The target is a volume per atom of 10.586 Å³ for SiC (zinc blende), within 0.020 Å³. The setting to vary is strain along [110] under uniaxial stress. Each run uses PBE in CP2K 2026.2. The settings at which a calculation may be performed are restricted to -3, -1.5, 0, +1.5 and +3 %.

Start at -3 %. The result is 10.242 Å³. So far the result was too low. It is known that stretching a crystal usually gives it more volume. That pointed to 0 % as the next setting. The run gave 10.474 Å³.

A linear estimate puts the target near +1.4 %. The nearest setting available is +1.5 %. There the result is 10.586 Å³. The value is close enough to the target. No further runs are needed.